A search among crystals of space group P3m1 for a given minimum optical phonon frequency

Calculations with PBE in CP2K 2026.2 are made one candidate at a time to find which of 12 crystals of space group P3m1 has a minimum optical phonon frequency of 26 cm⁻¹, within 5 cm⁻¹. Known values of mean atomic mass for all candidates are given below.

```
candidate	mean atomic mass (u)
B3SbAsP	43.3
ZnCd2S3	64.4
LiInS2	46.5
Ge3C	57.5
Ga2SbAs	84.0
WSiC2	59.0
HgSnAsN	102.1
Si4GeC	32.8
Hg2SeS	128.1
YInO3	50.3
Si2GeC	35.2
HfSiC2	57.6
```

Among crystals of space group P3m1, those with a higher mean atomic mass have mostly had a lower minimum optical phonon frequency in earlier results, and the search uses this as a guide.

The calculation for YInO3, chosen first, gives a minimum optical phonon frequency of 105 cm⁻¹.

Since the value exceeds the target, a crystal with a higher mean atomic mass is chosen next. This is HgSnAsN, at 102.1 u, which gives 36 cm⁻¹.

The result is too high. The next candidate, Hg2SeS, has a higher mean atomic mass (128.1 u) and gives 23 cm⁻¹.

The result agrees with the target of 26 cm⁻¹ within the tolerance. The search ends with this crystal.